At which strain along [100] under uniaxial stress does the minimum direct gap of Al4SbAsP2 (Pmm2) reach 0.81 eV, within 0.01 eV? Calculations with PBE in VASP 6.6.1 answer this. Only a discrete set of settings can be examined here, namely 0, +0.5, +1 and +1.5 %.

Starting at 0 %, we find 0.73 eV.
Because the opening run used a setting at the end of the range and fell short, every remaining candidate lies on a single side of it. We take +0.5 % next and obtain 0.76 eV.
The last two runs, joined by a straight line, point to roughly +1.33 %. At +1.5 %, the nearest available setting, the result is 0.81 eV.
With this result inside the tolerance, the search is complete. It took three runs.